**The band gap across crystals that contain silicon and the search for a target value**

The task is to find, among 11 crystals that contain silicon, a crystal whose band gap is 1.248 eV, within 0.200 eV. Each candidate is calculated in turn with LAK as implemented in VASP. The geometries were taken from a preceding relaxation with PBE.

The table below lists the known mean atomic mass of every candidate.

| candidate | structure | mean atomic mass (u) |
|---|---|---|
| NbSi3Ge2C2 | Cm | 43.3 |
| Mg4SiGeO8 | P3m1 | 23.3 |
| HfIn2SiO7 | Cm | 49.8 |
| SnSiO4 | P2_1 | 35.1 |
| SiGeO4 | Pmma | 27.5 |
| Ni2Pt2SiGe | P-6m2 | 101.4 |
| Cd4SiSnO8 | F-43m | 51.7 |
| SiGe | P3m1 | 50.4 |
| CoNiRuSi6 | Imm2 | 43.0 |
| Si2Sn3C3 | Amm2 | 56.0 |
| SiGeO4 | Pnc2 | 27.5 |

In crystals that contain silicon, as earlier results show, those with a higher mean atomic mass mostly have a smaller band gap. The search is directed accordingly.

1. The first candidate is Mg4SiGeO8, with a band gap of 4.640 eV.
2. This is too high, so a crystal with a higher mean atomic mass comes next: Si2Sn3C3, whose mean atomic mass is 56.0 u. It gives 0.000 eV.
3. A straight line through the last two results puts the target at a mean atomic mass of about 47.2 u. Of the crystals left, HfIn2SiO7 comes nearest, with 49.8 u, and gives 3.302 eV.
4. The last two results define a straight line that reaches the target at a mean atomic mass of about 53.7 u. The nearest candidate still available is Cd4SiSnO8, with 51.7 u, and its result is 1.161 eV.

This crystal is therefore the one that was sought, and the search ends after four runs.